The runs below seek the biaxial strain in the (001) plane at which Al4NiCu2Ag (Pmmm) has a mean nearest-neighbour distance of 2.6013 Å, within 0.0009 Å. All of them were carried out with PBE in CP2K. Because runs are possible only at 0, +1.5, +3 and +4.5 %, any setting outside this list lies beyond what the data set can address.

A first calculation at 0 % returns 2.5857 Å. The value so far was too low, and since stretching a crystal usually moves its atoms apart, the search moved to +1.5 %, which gave 2.5937 Å. A straight line through the last two runs reaches the target at about +2.9 %. The nearest available setting is +3 %, and the run there gives 2.6012 Å. With this the search was complete, since the result is within the tolerance.